At which share of Ga replaced by Al does the effective electron mass of GaInN2 (Cm) reach 0.09 mₑ, within 0.01 mₑ? We answer this with PBE+D3(BJ) calculations in SIESTA 5.4.2. Runs can be carried out at 0, 33.3, 66.7 and 100 % but not in between or beyond these settings.

Our first run is at 100 % and gives 0.17 mₑ.

With the first run already at an end of the range and its value too high, there was just one direction left to go. Moving that way to 33.3 % gave 0.09 mₑ.

This meets the tolerance, and the search ends here, having taken two runs in total.